**A target elastic constant C12 among crystals that contain chlorine**

Among 9 crystals that contain chlorine, a crystal with an elastic constant C12 of 10.3 GPa within 2.0 GPa is sought. The elastic constant C12 is calculated for one candidate at a time, with PET-OMat-S in UPET 0.3.1.

The volume per atom of each candidate is known from earlier calculations and is listed below.

```
candidate,structure,volume per atom (Å³)
Y2Mn2N3Cl3,P-6m2,18.060
Mg2SbCl,P3m1,27.947
CoNiPCl,P3m1,15.611
LiAg3Cl4,P-43m,25.844
NaAgCl2,R-3m,22.605
Ga2PCl,R-3m,20.548
CsSnCl3,cubic perovskite,35.793
Ni3Sn2PCl,R3m,16.847
CsCuCl3,cubic perovskite,24.674
```

Earlier results for crystals that contain chlorine show that those with a larger volume per atom mostly have a lower elastic constant C12. For crystals that contain chlorine, this is used to guide the choice. The search starts with NaAgCl2, which gives 26.8 GPa. With the result too high, LiAg3Cl4 is calculated next, as its volume per atom of 25.844 Å³ is larger. The value obtained is 25.8 GPa. A larger volume per atom is sought because the last value is too high. The candidate Mg2SbCl (27.947 Å³) is taken and gives 80.3 GPa. A step away from the target is seen for Mg2SbCl, against the rule of thumb. The volume per atom is thus not all that matters. The search is resumed. As the last value lies above the target, CsSnCl3, with a larger volume per atom of 35.793 Å³, follows. It yields 9.1 GPa. The crystal sought is thereby found, and no further candidates are examined.